Here are 8 crystals that contain zirconium. We want one whose density comes to 6.64 g/cm³, within 0.10 g/cm³. Candidates are calculated one after another with PBEsol in Quantum ESPRESSO 7.5.

The following table lists the known mean atomic mass of each candidate:

```
candidate,structure,mean atomic mass (u)
Zr2FeNi3,R-3m,69.1
BaZrGe2O7,Imma,44.2
Zr2Hf2TiN5,R-3m,65.7
Zr2HfTiO8,C2/m,44.7
CaLi2ZrS4,Pc,34.2
KLaZr2O6,P4/mmm,45.6
ZrNbN2,Imma,53.0
Zr3N2O3,Cmc2_1,43.7
```

Earlier results for crystals that contain zirconium show a pattern. Those with a higher mean atomic mass mostly have a higher density. That helps steer the search.

The search opens with Zr2Hf2TiN5. Its density is 9.79 g/cm³.

The result is too high. The next pick is KLaZr2O6, with a lower mean atomic mass of 45.6 u. It returns 5.45 g/cm³.

Drawing a straight line through the last two results suggests a mean atomic mass of about 51.1 u. Next is ZrNbN2, which comes nearest with 53.0 u. It returns 7.92 g/cm³.

Here the search comes to an end. The results and the guiding rule suggest that the mean atomic mass of the wanted crystal lies between 45.6 u and 53.0 u. Every untried candidate lies outside that range. The best result, 5.45 g/cm³, belonged to KLaZr2O6. That closes the search after three runs.